At which share of Bi replaced by Sb does the lattice parameter c of Pd3Bi2Se2 (C2/m) reach 8.5022 Å, within 0.0070 Å? Calculations with RPBE in SIESTA 5.4.2 answer the question. Calculations are available only at 0, 25, 50, 75 and 100 %.

Starting at 25 %, the result is 8.6094 Å. The value is too high, and a single run does not tell which direction to take, so a second run follows at 75 %, giving 8.5230 Å. The value came closer but not close enough, so the search continues further, at 100 %. It gives 8.4894 Å. Neither 75 % nor 100 % gives a result within the tolerance, even though they are neighbours and the target of 8.5022 Å lies between their results. The closer one is 100 %, at 8.4894 Å. A straight-line estimate puts the target at about 90 %.